Among 11 crystals that contain hafnium, we look for a formation energy of -0.721 eV/atom, within 0.050 eV/atom. The formation energy of each candidate is calculated in turn, with PET-OMat-S in UPET 0.3.1. The table below lists the mean nearest-neighbour distance of each candidate, taken from earlier calculations.

| candidate | structure | mean nearest-neighbour distance (Å) |
|---|---|---|
| Hf2CoPt3Si4 | P-4m2 | 2.46 |
| Hf5PCN3 | Cm | 2.25 |
| HfTi2Si3 | Cmmm | 2.62 |
| HfVSi4 | Amm2 | 2.52 |
| HfNbGe2 | R-3m | 2.66 |
| Hf2TiCN2 | P-3m1 | 2.23 |
| HfTi5Si4 | P4/m | 2.53 |
| Hf3Ni4 | R-3 | 2.55 |
| HfTi3NbN5 | I4mm | 2.14 |
| ZrHf2CN2 | P-3m1 | 2.29 |
| ScHfNi4 | F-43m | 2.58 |

Earlier results for crystals that contain hafnium suggest a trend: a larger mean nearest-neighbour distance usually comes with a higher formation energy. The choice of candidates follows this trend. We start with ScHfNi4. Its formation energy is -0.502 eV/atom. That is too high, so we turn to a crystal with a smaller mean nearest-neighbour distance: HfVSi4, with 2.52 Å. It gives -0.405 eV/atom. With HfVSi4, the result moved away from the target although the mean nearest-neighbour distance pointed the other way. We take this into account and go on. Since we are above the target, we move to a smaller mean nearest-neighbour distance. The candidate is Hf2CoPt3Si4 (2.46 Å), and it gives -0.749 eV/atom. This crystal meets the target of -0.721 eV/atom within the tolerance, so it is the one we were looking for. The search took three runs.